## The pressure at which TaMoS4 (P-6m2) reaches a chosen density

The aim of this search is to find the pressure at which the density of TaMoS4 (P-6m2) reaches 6.75 g/cm³, within 0.03 g/cm³. The question is answered with PBE+D3(BJ) calculations in VASP. Only the settings 0, 1.5, 3 and 6 GPa are available for the runs.

Starting at 0 GPa, the calculation returns 6.22 g/cm³. Pressure raises the density, as is known from physics. With the current value too low, this fixes the side on which the next setting lies, and 3 GPa was therefore run. Its result was 6.52 g/cm³.

A straight line through the last two results reaches the target at about 5.3 GPa. The nearest available setting is 6 GPa, which gives 6.76 g/cm³. This run, at 6 GPa, reaches the target with 6.76 g/cm³, and the search concludes after three runs.